# Tuning the lattice parameter c of Be2PtRu (P4/mmm) by pressure

To find the pressure giving Be2PtRu (P4/mmm) a lattice parameter c of 5.639 Å (tolerance 0.002 Å), a series of CHGNet 0.3.0 calculations was run in the chgnet package. Calculations are available only at the following settings: 0, 2, 4, 6 and 8 GPa.

A first calculation at 0 GPa yields 5.647 Å. Given that the present value is too high and that pressure usually shortens the lattice parameters, the appropriate next setting is 4 GPa. It gives 5.628 Å. The linear estimate is 1.7 GPa. The next run is therefore at 2 GPa, and it gives 5.639 Å. The result is within the tolerance, so no further runs are needed. Total: three runs.

For reference, the runs are tabulated below in the order in which they were carried out.

| pressure (GPa) | c (Å) |
|---|---|
| 0 | 5.647 |
| 4 | 5.628 |
| 2 | 5.639 |